To settle which biaxial strain in the (0001) plane yields a mean nearest-neighbour distance of 1.994 Å for Zn3Ga2O6 (R3m), within 0.001 Å, a series of MACE-MPA-0 calculations was run in MACE 0.3.16. Because runs can only be performed at -1, 0, +1 and +2 %, the question comes down to choosing among these settings.

To begin with, a run at 0 % gives 1.982 Å.

It is known that stretching a crystal usually moves its atoms apart. Since the value found so far is too low, the search shifts accordingly to +2 %, where the result is 1.994 Å.

That is within the tolerance, so the search ends there, after two runs.